**Which pressure gives NaAuC2N2 (R-3) the volume per atom we want?**

Calculations with SevenNet-l3i5, run in SevenNet 0.13.0, are used here to find the pressure that brings the volume per atom of NaAuC2N2 (R-3) to 16.397 Å³ within 0.200 Å³. The calculations can only be run at a fixed set of settings: 0, 2.5, 5, 7.5 and 10 GPa.

The first run, at 0 GPa, gives 18.292 Å³. It is well established that pressure lowers the volume per atom. Given that the current value is too high, 5 GPa is the natural next choice, and it yields 15.307 Å³. Going by a straight line through the last two runs, the target should be near 3.2 GPa. The nearest setting, 2.5 GPa, produces 16.408 Å³. Close enough: the search is complete.

The table below lists every run described above, in the order in which it was made.

```
pressure (GPa)  volume per atom (Å³)
0                             18.292
5                             15.307
2.5                           16.408
```